The task is to find which of 14 crystals that contain selenium has a formation energy of −0.307 eV/atom, within 0.020 eV/atom. For this, the formation energy of one candidate after another is calculated with SevenNet-0+D3(BJ), using SevenNet 0.13.0.

Before the search is started, the known values of volume per atom for the candidates are listed, taken from earlier calculations.

```
candidate    structure  volume per atom (Å³)
Bi2Te2Se            Cm                 32.01
W4Te3Se5          P3m1                 21.71
ZnHg2Se3            C2                 24.62
Mo4TeSe7            Pm                 20.74
Be2HgSeS2         Imm2                 17.85
WSe2          P6_3/mmc                 20.19
Ga4TeSeS2         P3m1                 24.23
Zn6Te5Se            C2                 27.23
Cd5SeS4           Imm2                 25.91
Zn5CdSe6          Amm2                 25.46
Ga2Tl2TeSe3       P3m1                 29.02
Na3AlGeSe         Ima2                 24.22
La2SeO2          P-3m1                 20.34
Bi4TeSe5            Cm                 29.35
```

Among crystals that contain selenium, a larger volume per atom has mostly been found together with a higher formation energy in earlier results. The search is guided by this rule.

1. The calculation is first made for La2SeO2, giving −3.215 eV/atom.
2. The result lies below the target. For this reason Bi2Te2Se is taken next, as its volume per atom is larger (32.01 Å³). A value of −0.297 eV/atom is obtained.

With this crystal the target is reached, so no further candidates need to be calculated.